### Which of the crystals that contain fluorine has the wanted maximum zone-centre phonon frequency without LO shift

Using the unnamed code with PBE+D3(BJ), we calculate the maximum zone-centre phonon frequency without LO shift of 14 crystals that contain fluorine one at a time, until one reaches 487 cm⁻¹ within 20 cm⁻¹.

Earlier calculations provide the volume per atom of every candidate, which we collect here.

| candidate | volume per atom (Å³) |
|---|---|
| BiSbN2F2 (C2/c) | 14.937 |
| KYI2F2 (R3m) | 27.159 |
| CaBiS2F (P4/nmm) | 21.169 |
| BaBiS2F (P4/nmm) | 24.420 |
| SrBiS2F (P4/nmm) | 22.562 |
| GeSnF8 (C2/m) | 13.441 |
| Au2IF (Amm2) | 21.257 |
| YAgI2F2 (R3m) | 26.701 |
| InAuF4 (Cmmm) | 17.405 |
| Au2BrF (I4_1md) | 22.160 |
| KF (rock salt) | 19.108 |
| ScAuF4 (Cmmm) | 16.705 |
| SnF4 (I4/mmm) | 13.977 |
| CaHgH3F (Amm2) | 14.477 |

Earlier results for crystals that contain fluorine show that those with a larger volume per atom mostly have a lower maximum zone-centre phonon frequency without LO shift. We use this to guide the choice of candidates. We begin with KF, which gives 183 cm⁻¹. That lies below the target, so we look for a smaller volume per atom. The choice is CaHgH3F, whose volume per atom is 14.477 Å³, and the result is 1400 cm⁻¹. A linear estimate gives a volume per atom of about 17.951 Å³. Among the remaining candidates, InAuF4 comes closest at 17.405 Å³. It gives 445 cm⁻¹. From a linear estimate based on the last two runs, the target should lie at a volume per atom near 17.276 Å³. The closest candidate left is ScAuF4, with 16.705 Å³. Its result is 491 cm⁻¹. This is close enough to the target, so we have found the crystal in question.